### The minimum optical phonon frequency as a search criterion across crystals of space group I-42d

Target: a minimum optical phonon frequency of 90 cm⁻¹, within 3 cm⁻¹. Candidates: 10 crystals of space group I-42d. Method: MACE-MPA-0+D3(BJ) in MACE, one candidate per run. Earlier calculations provide the following values of volume per atom.

```
candidate   volume per atom (Å³)
InAgSe2                    27.80
InAgS2                     24.35
AlCuTe2                    27.09
SiO2                       14.84
InCuSe2                    24.40
CdGeAs2                    25.30
Hf2AlPt2Sb                 20.30
AgInTe2                    33.47
GaCuSe2                    21.77
Ga2GeS                     22.01
```

In earlier results for crystals of space group I-42d, a lower minimum optical phonon frequency mostly comes with a larger volume per atom. Candidates are chosen with this in mind.

First, InAgS2: the minimum optical phonon frequency is 33 cm⁻¹. Below the target, the search moves to a smaller volume per atom and takes SiO2 (14.84 Å³). This gives 146 cm⁻¹. By a straight line through the last two points, the target lies near a volume per atom of 19.55 Å³. We take Hf2AlPt2Sb, with 20.30 Å³, and obtain 89 cm⁻¹. The result is close enough to 90 cm⁻¹, so this is the crystal looked for.